Let us find the biaxial strain in the (0001) plane at which AlN (wurtzite) reaches a band gap of 4.269 eV, to within 0.020 eV. We try settings one at a time, calculating each with VASP at the PBEsol level. The available settings are limited to -0.75, 0, +0.75 and +1.5 %.

At 0 %, the first calculation gives 4.112 eV.

We are below the target and need a second point to find the direction. At -0.75 %, the result is 4.267 eV. We are within the tolerance now, and the search stops.